### Identifying, among tellurium-doped crystals that contain selenium, a crystal of given gap between filled and empty levels

Which of 12 tellurium-doped crystals that contain selenium has a gap between filled and empty levels of 0.13 eV, within 0.02 eV, is determined by calculating the gap between filled and empty levels of one candidate at a time with rev-vdW-DF2 in VASP.

For each candidate, the distance to the site's neighbours from earlier calculations is given in the following table.

```
candidate  crystal structure                      defect  mean distance to neighbours (Å)
WSe2                P6_3/mmc  Te-doped, cell of 24 atoms                            2.737
HgSe                  P3_221  Te-doped, cell of 24 atoms                            2.717
CrWSe4                 P-6m2  Te-doped, cell of 24 atoms                            2.714
WMoSe3S                 P3m1  Te-doped, cell of 24 atoms                            2.714
GeSnSe2               Pmn2_1  Te-doped, cell of 32 atoms                            2.967
Sn2SeS3                 P3m1  Te-doped, cell of 36 atoms                            2.896
InSe                P6_3/mmc  Te-doped, cell of 32 atoms                            3.028
MoSeS                  P-3m1  Te-doped, cell of 36 atoms                            2.702
SbSeI                 P2_1/c  Te-doped, cell of 36 atoms                            2.987
Hf2Se3S                   Pm  Te-doped, cell of 24 atoms                            2.880
ZrSe2              CdI2 type  Te-doped, cell of 27 atoms                            2.787
BiSeI                   Pnma  Te-doped, cell of 24 atoms                            3.147
```

For tellurium-doped crystals that contain selenium, earlier results indicate that the gap between filled and empty levels is mostly smaller where the distance to the site's neighbours is larger. This trend is used to select the next candidate.

The search begins with Te-doped WMoSe3S, which gives 0.68 eV. The result is too high. The next candidate therefore has a larger distance to the site's neighbours: Te-doped InSe, at 3.028 Å, which gives 0.12 eV. With this result the target of 0.13 eV is met within the tolerance, and the search among the crystals ends here.